**Adjusting biaxial strain in the (0001) plane to set the band gap of GaBP2 (P3m1)**

The question was at which biaxial strain in the (0001) plane the band gap of GaBP2 (P3m1) reached 0.33 eV, within 0.01 eV. It was answered with LDA calculations in SIESTA. All crystals were taken in structures that had already been relaxed with PBEsol. Runs were available for -0.5, 0, +0.5 and +1 %, and only for these.

At 0 %, the starting point, the result was 0.27 eV. The first value fell short of the target, and a second run at +0.5 % was needed to find the direction. It gave 0.33 eV. This lay close enough to 0.33 eV, and the search was ended after two runs.